Which of the 12 crystals that contain silicon reaches a band gap of 2.42 eV, within 0.10 eV? We answer this by calculating candidates one at a time with PBE in VASP.

Earlier calculations already give the mean nearest-neighbour distance for every candidate. These values are collected here.

| candidate | structure | mean nearest-neighbour distance (Å) |
|---|---|---|
| CoMoSi | P-62m | 2.38 |
| Si4GeSn | Imm2 | 2.44 |
| HfZn4Si2GeN8 | P1 | 1.87 |
| ZrWSi2Ge2 | Amm2 | 2.74 |
| Si2Ge | P-3m1 | 2.39 |
| BaSc2Si2 | P4mm | 2.79 |
| SiGeSnO6 | Cc | 1.73 |
| HfFePdSi2 | I-4m2 | 2.44 |
| Mg2SiSnN4 | Pc | 1.92 |
| Mn2HgSi | P4/mmm | 2.56 |
| K2Si2Ge2O7 | P-3m1 | 1.88 |
| Hf2SiPb | Pmn2_1 | 2.72 |

For crystals that contain silicon, previous results suggest that the mean nearest-neighbour distance and the band gap tend to move in opposite directions: a larger mean nearest-neighbour distance mostly means a smaller band gap. The search makes use of this.

The first candidate is Hf2SiPb, and its band gap comes out as 0.00 eV. Since the value is too low, we picked Mg2SiSnN4, which has a smaller mean nearest-neighbour distance of 1.92 Å. The result is 2.14 eV. From a linear estimate through the last two points, the target corresponds to a mean nearest-neighbour distance near 1.82 Å. The closest candidate left is HfZn4Si2GeN8, at 1.87 Å, which yields 2.37 eV. This crystal meets the target within the tolerance, so no further candidates were needed after three runs.